At which biaxial strain in the (0001) plane does Sc2AlGaO6 (R3) reach a mean nearest-neighbour distance of 1.9668 Å, within 0.0020 Å? We answer that by running PBE calculations in VASP. Keep in mind that the choices are 0, +1.2, +2.4 and +3.6 %. We can't do a run at any other setting.

First try: +2.4 %, which gives 1.9805 Å. The value so far is too high, and we know that stretching a crystal usually moves its atoms apart. That points us to 0 %, which gives 1.9545 Å. From a straight line through the last two runs, the target should be around +1.1 %. We run at +1.2 %, the nearest available setting, and get 1.9672 Å. So we're within the tolerance, and that ends the search.